At which strain along [010] under uniaxial stress does the transverse strain of ZrHf3N4 (C2/m) come to -0.82 %, within 0.09 %? Calculations with r2SCAN in VASP 6.6.1 are used to answer this. Runs can be performed at -3, -1.5, +1.5 and +3 %, and at no other setting.

Run 1 is made at -3 % and gives 0.87 %. It is known that a crystal that is stretched in one direction usually shrinks across it. As the value was too high, the search moved to +1.5 %, and the result was -0.42 %.

A straight line through the last two runs reaches the target at about +2.9 %. The nearest available setting is +3 %, which gives -0.83 %. The deviation from the target is within the tolerance. The search therefore ends.